## Effect of strain along [111] under uniaxial stress on the band gap of Si (diamond)

The target is a band gap of 0.493 eV for Si (diamond), within 0.006 eV. To find the strain along [111] under uniaxial stress that gives it, runs with LDA in CP2K were made. Calculations can only be run at 0, +1, +2 and +3 %.

With the first setting, 0 %, the value is 0.520 eV. Because the opening run already used the outermost setting and came out too high, the search could move in one direction only. The next run used +2 %, with the result 0.451 eV.

Drawing a straight line through the last two results puts the target near +0.8 %, so the next run is at +1 %. It gives 0.489 eV. With this, the search is complete after three runs.